For Ga2TeSe (P-6m2), the aim is a volume per atom of 26.865 Å³ within 0.060 Å³. The biaxial strain in the (0001) plane is varied, and each setting is calculated with PBE+D3(BJ) in GPAW 26.7.0. We were able to run the calculations at -3, -2, -1 and 0 %, and at no other settings.

The initial setting is 0 %, and it gives 27.289 Å³. With the value too high, the choice of the next setting follows from the fact that stretching a crystal usually gives it more volume. Accordingly, -2 % is tried next, and it yields 26.503 Å³.

A straight line through the last two runs reaches the target at about -1.1 %. The nearest available setting is -1 %, which gives 26.900 Å³. Since this matches the target of 26.865 Å³ within the tolerance, no further runs are needed.